The aim here is to find the biaxial strain in the (111) plane for which BN (zinc blende) has a density of 3.66 g/cm³, to within 0.01 g/cm³. Calculations were carried out with GPAW 26.7.0 at the LDA level. Runs are available at -2, -1, 0, +1 and +2 % and at no other settings.

The initial setting of 0 % results in 3.60 g/cm³.

Because stretching a crystal usually lowers its density, a result that is too low points towards −1 %. The calculation at that setting gives 3.66 g/cm³. With the target of 3.66 g/cm³ now matched within the tolerance, the search ends after two runs.